With LDA in VASP 6.6.1, the effective hole mass of 9 crystals of space group Fm-3m is calculated in turn to find one within 0.006 mₑ of 0.305 mₑ.

For each candidate, the band gap is known from earlier calculations:

```
candidate,band gap (eV)
Ba2TaSbO6,1.53
Li3Sb,0.76
BaCaLi2H6,1.64
MgWPb2O6,2.29
HfTiSn2O6,1.72
Cs2TlBiF6,2.32
Ba2TaBiO6,2.39
TaAlGe2O6,2.00
BaSrZr2O6,3.20
```

The choice is guided by earlier results for crystals of space group Fm-3m: where the band gap is larger, the effective hole mass is mostly larger as well.

For Li3Sb, the first candidate, the effective hole mass is 0.274 mₑ. The value is too low, so Ba2TaSbO6 is tried next for its larger band gap of 1.53 eV. It gives 0.308 mₑ. Being close enough to 0.305 mₑ, this crystal ends the search.